Search over shear strain between [010] and [100] for BaTiO3 (Amm2). Target minimum direct gap: 4.251 eV ± 0.006 eV. Method HSE06, program unnamed. We can compute at 0, +1.5, +3 and +4.5 %, and at no setting in between.

Run 1: 0 %, result 4.377 eV. Too high on the first run, which already used an extreme setting. The search can only continue on the opposite side. +3 % gives 4.312 eV. The last two runs put the target at about +5.8 % on a straight line. The closest setting, +4.5 %, gives 4.253 eV. Close enough to the target of 4.251 eV. Search finished.